The task is to find the strain along [0001] under uniaxial stress that brings the minimum direct gap of TiSiC2 (R3m) to 1.440 eV, within 0.006 eV. Each run uses PBE in VASP 6.6.1. Only the settings -2, -1, 0, +1 and +2 % are available for this search.

The search begins at +1 %, which yields 1.354 eV.
The value is too low, and a single run gives no direction, so the next run uses 0 %. It yields 1.381 eV.
By a linear estimate from the last two runs, the target lies at about -2.2 %. At the nearest setting, -2 %, the result is 1.438 eV.
This meets the target of 1.440 eV within the tolerance, so no further run follows.